For 12 films with (11-20) faces, the aim is to find one with an ionisation energy of 4.967 eV (tolerance 0.060 eV). The ionisation energy was obtained one candidate at a time, using PBE+D3 in CP2K. The structures used were not relaxed with the present method but had been relaxed earlier with PBE. For each candidate, band gap is already known from earlier calculations and is listed here:

<table>
<tr><th>candidate</th><th>crystal structure</th><th>film</th><th>band gap (eV)</th></tr>
<tr><td>Al2GaSb3(11-20)</td><td>P3m1</td><td>4.4 Å</td><td>1.3</td></tr>
<tr><td>CaZn2As2(11-20)</td><td>P-3m1</td><td>6.3 Å</td><td>0.6</td></tr>
<tr><td>GaInSb2(11-20)</td><td>R3m</td><td>4.5 Å</td><td>1.0</td></tr>
<tr><td>GaInBi2(11-20)</td><td>P3m1</td><td>9.4 Å</td><td>0.5</td></tr>
<tr><td>GaP(11-20)</td><td>wurtzite</td><td>5.8 Å</td><td>1.2</td></tr>
<tr><td>CaCd2As2(11-20)</td><td>P-3m1</td><td>4.5 Å</td><td>1.1</td></tr>
<tr><td>ZnCdTeSe(11-20)</td><td>R3m</td><td>8.8 Å</td><td>1.5</td></tr>
<tr><td>Ga4SbAsP2(11-20)</td><td>R3m</td><td>10.2 Å</td><td>0.7</td></tr>
<tr><td>GaAl3N4(11-20)</td><td>P3m1</td><td>4.7 Å</td><td>1.8</td></tr>
<tr><td>K4ZnP2(11-20)</td><td>R-3m</td><td>8.5 Å</td><td>0.2</td></tr>
<tr><td>MgCdSe2(11-20)</td><td>P3m1</td><td>8.6 Å</td><td>2.1</td></tr>
<tr><td>InAlSb2(11-20)</td><td>R3m</td><td>4.5 Å</td><td>1.2</td></tr>
</table>

Among films with (11-20) faces, band gap and ionisation energy mostly rise together according to earlier results. This trend was used to pick the next candidate.

Starting with GaInBi2(11-20), a value of 4.353 eV is found.

The value is too low. A candidate with a larger band gap, GaInSb2(11-20) at 1.0 eV, was calculated next and yields 4.893 eV.

The linear estimate based on the last two points gives a band gap of about 1.1 eV. Among the candidates not yet calculated, CaCd2As2(11-20) is closest at 1.1 eV. It gives 4.729 eV.

Against expectation from band gap, the result for CaCd2As2(11-20) is further off. Thus band gap is not all that counts, and the search proceeds. As the result is below the target, Al2GaSb3(11-20) was chosen next for its larger band gap (1.3 eV). This gives 5.025 eV.

The search therefore stops here, since this is the crystal that was sought.